In this section I look among 15 crystals that contain indium for one whose minimum direct gap is 0.871 eV, to within 0.100 eV. Each candidate was calculated in turn with r2SCAN+rVV10, using VASP 6.6.1. The geometries come from an earlier relaxation with PBE. To guide the search, I use the mean atomic mass, which is known for all candidates and given below.

<table>
<tr><th>candidate</th><th>mean atomic mass (u)</th></tr>
<tr><td>LiMg6InO8 (P4/mmm)</td><td>24.72</td></tr>
<tr><td>InCuO2 (P6_3/mmc)</td><td>52.59</td></tr>
<tr><td>ScInO3 (Cm)</td><td>41.55</td></tr>
<tr><td>InAlSb2 (R3m)</td><td>96.33</td></tr>
<tr><td>YIn2N3 (P-3m1)</td><td>60.09</td></tr>
<tr><td>GaIn4P5 (I-4m2)</td><td>68.39</td></tr>
<tr><td>AlIn3As2P2 (R3m)</td><td>72.90</td></tr>
<tr><td>AlIn3Sb3As (R3m)</td><td>101.46</td></tr>
<tr><td>ScInS3 (Cm)</td><td>51.19</td></tr>
<tr><td>Sc3InO6 (Cm)</td><td>34.57</td></tr>
<tr><td>In5AsP4 (I-4)</td><td>77.29</td></tr>
<tr><td>Al3Ga2InN6 (Cm)</td><td>34.94</td></tr>
<tr><td>ScInO3 (I4/mcm)</td><td>41.55</td></tr>
<tr><td>Al3InAs4 (Amm2)</td><td>61.93</td></tr>
<tr><td>GaIn2As2P (I-4m2)</td><td>80.03</td></tr>
</table>

Earlier results for crystals that contain indium show that those with a higher mean atomic mass mostly have a smaller minimum direct gap. I use this to guide the choice of the next candidate.

The search starts with Sc3InO6. Its minimum direct gap is 4.137 eV. The result is above the target. Moving to a higher mean atomic mass, I took AlIn3Sb3As, at 101.46 u, which gives 0.211 eV. From the last two results, a linear estimate gives a mean atomic mass of about 90.22 u for the target. The candidate left with the closest mean atomic mass is InAlSb2 (96.33 u), and it gives 0.631 eV. As the value is too low, I went on to GaIn2As2P, whose mean atomic mass of 80.03 u is lower. The calculation gives 0.261 eV. With GaIn2As2P the value went the wrong way, against the expected tendency. Clearly the mean atomic mass does not settle the matter alone, and the search goes on. As the value is too low, I went on to AlIn3As2P2, whose mean atomic mass of 72.90 u is lower. The calculation gives 0.756 eV. On a linear estimate, the target corresponds to a mean atomic mass of about 71.24 u. Among the candidates not yet tried, GaIn4P5 is closest with 68.39 u. Its result is 0.939 eV. With this, I have found the crystal sought. The search took six runs.